## Search among crystals that contain gallium for a given band gap

With r2SCAN in GPAW 26.7.0, 12 crystals that contain gallium are calculated one at a time until a band gap within 0.10 eV of 1.10 eV is found. Geometries were taken from a prior relaxation with PBEsol. For each candidate the mean atomic mass is known in advance. The table gives these values.

| candidate | mean atomic mass (u) |
|---|---|
| Ga4Ag (P-6m2) | 77.4 |
| AlGa2P3 (Cmc2_1) | 43.2 |
| Ga3AlN4 (P-43m) | 36.5 |
| ScGaIn2O6 (R3) | 44.0 |
| AlGaSbAs (I2_12_12_1) | 73.3 |
| AlGa6InAs4P4 (P1) | 61.5 |
| Ga2AsP (F-43m) | 61.3 |
| VGaC2 (P6_3mc) | 36.2 |
| Sc2GaInSe6 (R3) | 74.8 |
| ScGaO3 (R3m) | 32.5 |
| GaAlSb2 (Cm) | 85.1 |
| GaAlN2 (P4/mmm) | 31.2 |

The choice is guided by earlier results for crystals that contain gallium: in most of them, a higher mean atomic mass is accompanied by a smaller band gap.

First to be calculated is Ga2AsP, with 1.48 eV.

Above target. Next: AlGaSbAs, higher mean atomic mass (73.3 u). Result: 1.07 eV.

The result matches the target of 1.10 eV, so this crystal is the one looked for, found after two runs.